# Biaxial strain in the (100) plane as a means to set the volume per atom of AgInTe2 (I-42d)

At which biaxial strain in the (100) plane does the volume per atom of AgInTe2 (I-42d) come to 33.216 Å³, within 0.020 Å³? This is answered with PBEsol in VASP 6.6.1. The calculations cover only the settings -0.5, 0, +0.5 and +1 %.

A first run is made at 0 %. The result is 33.008 Å³. So far the value is too low. It is known that stretching a crystal usually gives it more volume. The search therefore moves to +1 %, which gives 33.206 Å³. With this, the target is reached. Two runs were needed in total.